This entry records a search among 11 films that contain oxygen for an ionisation energy of 5.8 eV, within 0.1 eV. I run HSE06 in the unnamed plane-wave code for one candidate at a time.

Below is the mean nearest-neighbour distance of each candidate, taken from earlier calculations.

| candidate | crystal structure | film | mean nearest-neighbour distance (Å) |
|---|---|---|---|
| TeO2(100) | P4_12_12 | 9.7 Å | 1.85 |
| Ti3Pb2O8(110) | C2/m | 5.3 Å | 1.91 |
| NbGaO4(001) | P2/c | 9.9 Å | 1.88 |
| BeO(101) | P4_2/mnm | 9.3 Å | 1.56 |
| CaSnO3(11-20) | R-3 | 5.5 Å | 2.05 |
| SrZnO2(010) | Pnma | 6.6 Å | 2.05 |
| AlAgO2(10-10) | P6_3/mmc | 7.5 Å | 1.93 |
| MoO2(110) | fluorite | 8.7 Å | 2.05 |
| SrNiO3(10-10) | P6_3mc | 13.9 Å | 1.99 |
| Sr3Al2O6(101) | I4/mmm | 11.0 Å | 2.02 |
| Nb2Cu3O8(001) | P-1 | 11.5 Å | 1.87 |

I rely on a trend seen in earlier results for films that contain oxygen: those with a larger mean nearest-neighbour distance mostly have a lower ionisation energy.

1. I start with MoO2(110), which gives 4.9 eV.
2. The result is too low. Next is SrNiO3(10-10), whose mean nearest-neighbour distance is smaller at 1.99 Å, and it gives 5.4 eV.
3. Going by a straight line through the last two results, the target lies near a mean nearest-neighbour distance of 1.94 Å. The closest remaining candidate is AlAgO2(10-10), at 1.93 Å, which gives 5.8 eV.

This is the crystal I was looking for.